## Searching crystals that contain aluminium for a target density

Here 12 crystals that contain aluminium are checked one at a time for a density of 4.04 g/cm³, to within 0.07 g/cm³, using GFN1-xTB in tblite 0.8.0.

Already known for all candidates is the mean atomic mass, listed below.

```
candidate,structure,mean atomic mass (u)
Al5AsP3N,R3m,31.7
Al4SbP3,R3m,40.3
AlGa3SbP3,Amm2,56.4
Al2InAs2P,P3m1,58.3
Al2Ga2SbAs2P,Amm2,62.0
AlB5PN5,Amm2,15.2
AlGa2P3,Imm2,43.2
Al2In4SbP5,Cm,65.8
Al3InAsP3,R3m,45.5
Al2Ga2AsP3,Pmm2,45.2
Al8As4P3N,R3m,38.9
AlB3P4,P-43m,22.9
```

Among crystals that contain aluminium, a higher mean atomic mass has mostly gone with a higher density in earlier results. That guides the choice here.

1. Candidate one is AlB3P4, which gives 2.65 g/cm³.
2. The value falls short, so we pick AlGa3SbP3, with a higher mean atomic mass of 56.4 u. Its result is 4.01 g/cm³.

This is the crystal we were looking for, so the search stops here.